At which biaxial strain in the (001) plane does the strain normal to the plane of Sr4V3O10 (I4/mmm) reach 0.84 %, within 0.08 %? We answer this with calculations using PBE in VASP 6.6.1. For this question, the set of allowed settings is fixed: -1, -0.5, +0.5 and +1 %.

We start at −0.5 %. The result is 0.44 %.
At this point the result is too low. It is known that a crystal that is stretched in a plane usually gets thinner across it. Applying this, the next setting is −1 %, and the run gives 0.88 %.
This result is within the tolerance, and the search ends after two runs.